Which of the 8 crystals of space group Pm that contain sulfur has a transverse speed of sound of 2.09 km/s, within 0.02 km/s, is found by calculating candidates in turn with PET-OMAD-S+D3(BJ) in UPET 0.3.1. From earlier calculations, the volume per atom of every candidate is known. The values are:

```
candidate	volume per atom (Å³)
Mg3Zn2Cd3S8	21.8
Mg3Zn4CdS8	20.5
Cd2Hg2Te3S	30.7
ZrHf3Pb4S12	21.3
Zr3HfPb4S12	21.4
Mg3Cd5S8	23.2
MgZn2CdS4	20.7
Mg3ZnCd4S8	22.5
```

Earlier results for crystals of space group Pm that contain sulfur show that those with a larger volume per atom mostly have a lower transverse speed of sound. This guides the choice of the next candidate.

1. First candidate: Mg3Zn2Cd3S8, with 2.21 km/s.
2. Too high, so a larger volume per atom is chosen: Mg3Cd5S8, at 23.2 Å³. Result: 1.97 km/s.
3. The linear estimate from the last two results is a volume per atom of about 22.5 Å³. The closest remaining candidate is Mg3ZnCd4S8, at 22.5 Å³, which gives 2.07 km/s.

This crystal meets the target 2.09 km/s within the tolerance, so it is the one sought. The search ends after three runs.